The question here is at which biaxial strain in the (001) plane the volume per atom of GeBiSbTe4 (C2/m) reaches 29.414 Å³, to within 0.020 Å³. We answer it with PBEsol calculations in VASP 6.6.1. Keep in mind that the search is limited to the settings -2.4, -1.6, -0.8 and 0 %, because runs can only be carried out at these.

Our first calculation is at 0 %. The result is 29.606 Å³. The result so far is too high. Since stretching a crystal usually gives it more volume, the next setting should lie on the side that corrects this, so we ran -1.6 %, which gave 29.259 Å³. From a linear estimate based on the last two runs, about -0.89 % should reach the target. The closest setting available is -0.8 %, giving 29.404 Å³. This meets the target within the tolerance, and the search stops here. All together, three runs were made.

The table below lists every run described above, in the order in which it was made.

```
strain (%)	volume per atom (Å³)
0	29.606
-1.6	29.259
-0.8	29.404
```